# InAlN2 (P3m1): the strain along [0001] under uniaxial stress that gives a chosen effective hole mass

This search looks for the strain along [0001] under uniaxial stress that gives InAlN2 (P3m1) an effective hole mass of 0.49 mₑ, within 0.01 mₑ. All runs use r2SCAN in VASP. The input structures had been relaxed with PBEsol first. The choice is limited to -3, -1.5, 0, +1.5 and +3 %. Runs at other settings are not possible.

Run 1, at +3 %: 0.46 mₑ.

An extreme setting was used for the first run. The value it gave was too low. The search can only move one way from there. +1.5 % came next. It gave 0.49 mₑ. This lies within the tolerance. The search ends.